# The maximum zone-centre phonon frequency without LO shift across crystals of space group P4mm and the search for a chosen value

Which of 10 crystals of space group P4mm reaches a maximum zone-centre phonon frequency without LO shift of 267.54 cm⁻¹, within 20.00 cm⁻¹? To answer this, the maximum zone-centre phonon frequency without LO shift is calculated with PBE in VASP, one candidate after another. As a starting point, the table below collects the volume per atom of each candidate, as obtained in earlier calculations.

| candidate | volume per atom (Å³) |
|---|---|
| Na2Ca2SbAs | 32.930 |
| WMoSi2Ge2 | 14.513 |
| SrHfSb2Se2 | 26.211 |
| SrHfSb2S2 | 24.673 |
| TiPdPt2 | 15.524 |
| TiAlCoNi | 12.767 |
| AlAgPtIr | 15.473 |
| NaHf2BiO6 | 14.256 |
| SrHfSb2Te2 | 28.897 |
| Li2Be2CS | 10.330 |

For crystals of space group P4mm, earlier results indicate that a larger volume per atom mostly comes with a lower maximum zone-centre phonon frequency without LO shift. This relation is used to direct the search. For the first candidate, WMoSi2Ge2, the result is 363.04 cm⁻¹. The result lies above the target, so the next candidate should have a larger volume per atom. This is TiPdPt2, whose volume per atom is 15.524 Å³, and it yields 260.14 cm⁻¹. This is accordingly the crystal that the search set out to find.